## Matching a target mean nearest-neighbour distance within crystals that contain platinum

Which of these 11 crystals that contain platinum has a mean nearest-neighbour distance of 2.79 Å, within 0.02 Å? I calculate the mean nearest-neighbour distance one candidate at a time, with PBE in GPAW.

Known mean atomic mass for all candidates:

```
candidate              mean atomic mass (u)
Zn3Ga2Pt3 (Pmm2)                      115.1
PtP2 (C2/c)                            85.7
PdPtS2 (P-3m1)                         91.4
PtRe (Pmma)                           190.6
ZrPtGe (half-Heusler)                 119.6
LiPt7 (Fm-3m)                         171.6
BaSrPt10 (P6/mmm)                     181.3
CoPt (R-3m)                           127.0
Nb3AlPtMo3 (R3)                        98.6
Co2NiPtSi8 (P2/m)                      49.7
FeNi4Pd2Pt (P4mm)                      87.3
```

Among crystals that contain platinum, a higher mean atomic mass has mostly gone with a larger mean nearest-neighbour distance in earlier results. This guides my choice.

Starting with Zn3Ga2Pt3: 2.64 Å. Below target. The next choice is LiPt7, with a higher mean atomic mass of 171.6 u, giving 2.78 Å. That matches 2.79 Å, so the search ends here.